Calculations with PBE, run in Quantum ESPRESSO 7.5, are made one candidate at a time to find which of 10 films with (010) faces that contain cobalt reaches a net spin moment per atom of 2.47 μB, within 0.09 μB.

Below, the mean nearest-neighbour distance of each candidate is given as found in earlier calculations.

```
candidate       crystal structure                     film  mean nearest-neighbour distance (Å)
MnFeCo2(010)                 Immm                    4.1 Å                                2.389
Ti2Al3Co(010)                   –  12 Å, Co at the surface                                2.638
FeCo(010)                  P2_1/m                   12.0 Å                                2.407
Ti2Fe3Co5(010)                  –  10 Å, Ti at the surface                                2.428
Mn2Fe3Co5(010)                  –  10 Å, Mn at the surface                                2.420
CoNiCu(010)                  Imm2                    7.2 Å                                2.445
CoAuSe4(010)               P2_1/c                   12.0 Å                                2.441
FeCoB2(010)                Pmc2_1                    3.9 Å                                1.865
Fe3Co5W2(010)                   –   10 Å, W at the surface                                2.450
CoNiPt(010)                  Imm2                    9.1 Å                                2.522
```

Earlier results for films with (010) faces that contain cobalt show that those with a larger mean nearest-neighbour distance mostly have a smaller net spin moment per atom. This guides the choice of candidates.

The first candidate is Ti2Fe3Co5(010), and its net spin moment per atom comes out as 1.33 μB.

Too low. A smaller mean nearest-neighbour distance should help, so MnFeCo2(010) (2.389 Å) comes next and yields 2.47 μB.

That matches the target of 2.47 μB, so this is the crystal that was sought.